Search over 14 crystals that contain caesium for a band gap of 8.2 eV within 0.3 eV. Method: HSE06@PBE in GPAW, one candidate per run. Each structure was first relaxed with PBEsol. Known mean atomic mass of each candidate:

```
candidate           mean atomic mass (u)
Cs2NaYCl6 (Fm-3m)                   59.0
Cs2RbCl3 (P-3m1)                    76.3
Cs2PtI4 (P4/mmm)                   138.4
Cs2PdF6 (Fm-3m)                     54.0
Cs2NaI3 (P-3m1)                    111.6
Cs2LiBiCl6 (Fm-3m)                  69.4
Cs2IBrO6 (Cm)                       56.9
CsBr (CsCl type)                   106.4
Cs2Tl2I3Cl3 (R3m)                  116.2
Cs2Ge2BrCl5 (Cmmm)                  66.8
CsReS4 (I4_1/amd)                   74.6
CsSrCl3 (Cmcm)                      65.4
Cs2SnF6 (P-3m1)                     55.4
CsNbF6 (R-3)                        42.5
```

The choice is guided by earlier results for crystals that contain caesium: a higher mean atomic mass mostly means a smaller band gap.

1. Start with CsReS4: 1.7 eV.
2. Too low, hence Cs2PdF6, with mean atomic mass 54.0 u, which is lower. It gives 4.5 eV.
3. The result is too low. CsNbF6, with the lower mean atomic mass of 42.5 u, follows and gives 8.2 eV.

This matches 8.2 eV within the tolerance, so this crystal is the one looked for.